**Finding the strain along [010] under uniaxial stress that gives ScAlO3 (C2/m) a chosen minimum direct gap**

For ScAlO3 (C2/m), the minimum direct gap depends on the strain along [010] under uniaxial stress. The search seeks a minimum direct gap of 3.88 eV, within 0.01 eV. The calculations use GPAW with PBE. The possible settings are -3, -2, -1 and 0 %. Values between them were not calculated.

The first run is made at 0 %. The result is 4.06 eV.

A result that is too high at an extreme setting leaves settings on one side only. The search therefore continued with -1 %. This run gave 4.00 eV.

By a linear estimate, the target lies at about -3.0 %. The run is made at -3 %, the nearest possible setting. It yields 3.88 eV.

The value is within the tolerance of the target, so the search stopped.